### Search among films with (11-20) faces that contain selenium by electron affinity

Calculations with r2SCAN in VASP 6.6.1 are made, candidate by candidate, to find which of 11 films with (11-20) faces that contain selenium reaches an electron affinity of 4.71 eV within 0.06 eV.

Values of band gap from earlier calculations are available for all candidates. They are given below.

| candidate | crystal structure | film | band gap (eV) |
|---|---|---|---|
| Zn2BeSeS2(11-20) | P3m1 | 7.5 Å | 3.2 |
| Sn3TeSeS(11-20) | P3m1 | 4.2 Å | 1.3 |
| Mg3HgSe2S2(11-20) | P3m1 | 4.1 Å | 3.0 |
| ZnCdSeS(11-20) | R3m | 8.0 Å | 2.1 |
| Hg2SeS(11-20) | P3m1 | 4.2 Å | 1.6 |
| CdPbTeSe(11-20) | R3m | 8.5 Å | 1.3 |
| In4CdP4Se(11-20) | R3m | 6.3 Å | 1.0 |
| MgSe(11-20) | wurtzite | 10.5 Å | 3.5 |
| ZrHfSe4(11-20) | R-3m | 4.9 Å | 0.2 |
| GeSn2Te2Se(11-20) | P3m1 | 4.3 Å | 1.1 |
| GeSnSeS(11-20) | R3m | 4.0 Å | 1.4 |

Among films with (11-20) faces that contain selenium, a larger band gap has mostly gone with a smaller electron affinity in earlier results. The choice of candidate is guided by this.

A value of 4.44 eV is calculated for the first candidate, In4CdP4Se(11-20). A smaller band gap is sought because the last value is too low. The candidate ZrHfSe4(11-20) (0.2 eV) is taken and gives 4.72 eV. This crystal is therefore the one sought, and the search ends after two runs.